Exercise: at which biaxial strain in the (001) plane does the Drude plasma energy of Hf2Au (I4/mmm) reach 3.821 eV, within 0.010 eV? Calculations with r2SCAN in the unnamed plane-wave code answer this. The available settings are limited to 0, +0.8, +1.6 and +2.4 %.

At +2.4 %, the first run gives 3.573 eV. Result of the first run: too low, at the end of the range. Hence the search continues on the one remaining side, with +1.6 %, which gives 3.637 eV.

The last two runs, joined by a straight line, meet the target at about −0.70 %. At 0 %, the nearest setting, the result is 3.815 eV. This matches 3.821 eV within the tolerance, which ends the search.

The complete sequence of runs is given in the table that follows.

```
strain (%)  Drude plasma energy (eV)
2.4                            3.573
1.6                            3.637
0                              3.815
```